We sought which of 12 crystals of four elements has a formation energy of -1.7203 eV/atom, within 0.1000 eV/atom, calculating the formation energy one candidate at a time with PBEsol in CP2K 2026.2.

The table below gives the known mean atomic mass for all candidates.

| candidate | structure | mean atomic mass (u) |
|---|---|---|
| BaSrZr2O6 | Pmm2 | 50 |
| In4SbAs2P | Pm | 95 |
| HfTaW2Mo2 | Imm2 | 153 |
| Sr2NbSbO6 | P4/mmm | 49 |
| CoPt3Si2Ge2 | P4mm | 106 |
| HfAlTlAs2 | P-4m2 | 112 |
| La2YAlO6 | R-3 | 49 |
| Sr2NbAsO6 | P4/mmm | 44 |
| CsMo2BiO8 | P-3m1 | 55 |
| Al10GaInAs12 | Amm2 | 56 |
| Zr2HfCN2 | P-3m1 | 67 |
| In3Au8Pd4Bi | I4/mmm | 160 |

Earlier results for crystals of four elements show that those with a higher mean atomic mass mostly have a higher formation energy. This guides the choice among the candidates.

We began with HfAlTlAs2, whose formation energy comes out as -0.1848 eV/atom. The value lies above the target, and the next candidate, Zr2HfCN2, has a lower mean atomic mass of 67 u. It yields -1.7467 eV/atom. With this result, the search has found the crystal it was looking for, after two runs.